The question addressed here is at which share of Ge replaced by Sn the Young's modulus of CaGaGeH (P3m1) comes to 93.50 GPa, allowing a deviation of 1.00 GPa. Calculations with PBEsol, run in VASP 6.6.1, are used to answer it. Calculations in this data set can be run only at 0, 33.3, 66.7 and 100 %, and no intermediate settings are available.

A first calculation at 0 % returns 102.68 GPa.

The search began at one end of the settings, where the result turned out too high. Only one direction was left open after that, and the following run, at 33.3 %, gave 94.09 GPa. That result lies close enough to the target of 93.50 GPa, and no further runs were needed.